Looking through crystals that contain yttrium for a given bulk modulus

Among 10 crystals that contain yttrium, I searched for one with a bulk modulus of 70 GPa, within 4 GPa. The calculations used PBEsol in SIESTA 5.4.2, one candidate per run. I looked up the volume per atom for each candidate in earlier calculations. The table below lists them.

| candidate | volume per atom (Å³) |
|---|---|
| YTl3 (Cu3Au type) | 25.67 |
| YHF2 (P4/mmm) | 19.81 |
| YPd3B (Pm-3m) | 15.46 |
| Ba2YTaO6 (Fm-3m) | 14.92 |
| YF3 (ReO3 type) | 20.39 |
| YScN2 (P4/mmm) | 12.88 |
| YPd3 (Cu3Au type) | 16.68 |
| YSb (rock salt) | 28.68 |
| YGaN2 (P-4m2) | 14.64 |
| YSb (NiAs type) | 29.62 |

Earlier results for crystals that contain yttrium show that those with a larger volume per atom mostly have a lower bulk modulus. I used that to choose among the candidates.

The search began with YPd3. That gives 145 GPa.

The value is too high. Next came YTl3, with a larger volume per atom of 25.67 Å³. That gives 57 GPa.

That is too low. So the next candidate has a smaller volume per atom: YF3, at 20.39 Å³. It gives 72 GPa.

So this is the crystal that meets 70 GPa.